To find a minimum direct gap of 5.66 eV within 0.20 eV among 12 crystals that contain oxygen, candidates are calculated one at a time with PBEsol+D3(BJ) in VASP 6.6.1. Prior to these calculations, the structures were relaxed with PBEsol.

Known values of mean atomic mass for the candidates are given below.

```
candidate  structure  mean atomic mass (u)
Cu2O           Pn-3m                  47.7
Ca3SbPO8         R3m                  30.8
SiO2          C222_1                  20.0
Ca3AsPO8         R3m                  27.2
MgZn4O5          R3m                  36.6
SiGeO4          P321                  27.5
SnO2          P3_121                  50.2
Mg3Zn2O5        Immm                  28.4
Ca3BiPO8         R3m                  37.6
CsHSO4        P2_1/c                  32.9
Ga2O3           C2/m                  37.5
LaSO            Cmce                  62.3
```

Among crystals that contain oxygen, a higher mean atomic mass has mostly gone with a smaller minimum direct gap in earlier results. The choice is guided by this.

First, Mg3Zn2O5 is calculated, giving 2.35 eV.

Since the result is too low, we turn to a lower mean atomic mass and take SiO2 (20.0 u). It gives 5.53 eV.

This is the crystal sought, and the search ends.